The aim is to find the biaxial strain in the (0001) plane at which Ga3InTe4 (P3m1) has an in-plane stress of -1.8 GPa to within 0.2 GPa, using LDA in SIESTA. Only -2, -1, +1 and +2 % can be used as settings for the runs.

The first run, at -1 %, gives -0.9 GPa. More stretching needs more tensile stress, as is well established. With the value too high, the search moves to -2 % and obtains -1.9 GPa. That falls within the tolerance, which ends the search after two runs.